We search 12 crystals with the antifluorite structure for a density of 6.61 g/cm³, within 0.30 g/cm³. Each candidate is calculated in turn with WC in GPAW 26.7.0.

The table below gives the known mean atomic mass of each candidate.

| candidate | mean atomic mass (u) |
|---|---|
| Sn2C | 83 |
| K2Se | 52 |
| Mg2Ge | 40 |
| Hg2C | 138 |
| Al2Au | 84 |
| K2S | 37 |
| Mg2Si | 26 |
| Mg2C | 20 |
| In2Ge | 101 |
| K2Te | 69 |
| Ga2Au | 112 |
| Mg2Pb | 85 |

Earlier results for crystals with the antifluorite structure show that those with a higher mean atomic mass mostly have a higher density. This guides the choice of candidate.

We start with K2S. The calculated density is 1.85 g/cm³.

The result is too low. We turn to a higher mean atomic mass and choose Mg2Pb (85 u). It yields 5.34 g/cm³.

By a straight line through the last two results, the target needs a mean atomic mass of about 102 u. We pick In2Ge, whose mean atomic mass of 101 u is closest. It gives 6.49 g/cm³.

The crystal matches the target within the tolerance. The search ends.